Candidates from a set of 10 films that contain aluminium are calculated in turn, with PBE in ABINIT, until one has an electron affinity within 0.04 eV of 3.21 eV.

The band gap of each candidate is known from earlier calculations and is listed below.

```json
[
  {"candidate": "AlGa3As2P2(010)", "crystal structure": "Cm", "film": "4.0 Å", "band gap (eV)": 1.83},
  {"candidate": "AlGaIn2N4(010)", "crystal structure": "Cm", "film": "8.4 Å", "band gap (eV)": 0.90},
  {"candidate": "Al2S3(10-11)", "crystal structure": "R-3c", "film": "5.0 Å", "band gap (eV)": 1.96},
  {"candidate": "Al2O3(110)", "crystal structure": "C2/m", "film": "5.7 Å", "band gap (eV)": 3.90},
  {"candidate": "Al5As2P3(11-20)", "crystal structure": "R3m", "film": "4.0 Å", "band gap (eV)": 2.15},
  {"candidate": "AlH3(010)", "crystal structure": "Pnnm", "film": "7.4 Å", "band gap (eV)": 2.97},
  {"candidate": "Al5Sb2P3(11-20)", "crystal structure": "R3m", "film": "8.2 Å", "band gap (eV)": 0.89},
  {"candidate": "MgAlGaO4(11-20)", "crystal structure": "R3m", "film": "7.9 Å", "band gap (eV)": 2.36},
  {"candidate": "Al4GaP5(11-20)", "crystal structure": "R3m", "film": "7.8 Å", "band gap (eV)": 1.39},
  {"candidate": "AlGa3AsP3(010)", "crystal structure": "Cm", "film": "5.9 Å", "band gap (eV)": 0.48}
]
```

In earlier results for films that contain aluminium, the band gap and the electron affinity mostly move in opposite directions: a larger band gap comes with a smaller electron affinity. The search uses this.

Starting with AlGaIn2N4(010), the result is 4.50 eV. This is too high, so a crystal with a larger band gap is next: Al2O3(110), with 3.90 eV. It gives 3.23 eV. This is the crystal sought. The search ends after two runs.